The task is to find the biaxial strain in the (0001) plane that gives PdTe2 (CdI2 type) a strain normal to the plane of -1.2 %. The result may differ from the target by 0.3 %. Each run uses PBEsol in the unnamed code. Runs can be carried out at -2.4, -1.2, +1.2 and +2.4 % and at no other settings.

A first calculation at +2.4 % yields -2.9 %. The current value is too low. From physics, a crystal that is stretched in a plane usually gets thinner across it. The search therefore moves to +1.2 %. This run gives -1.4 %. This is within the tolerance of the target. The search stops here.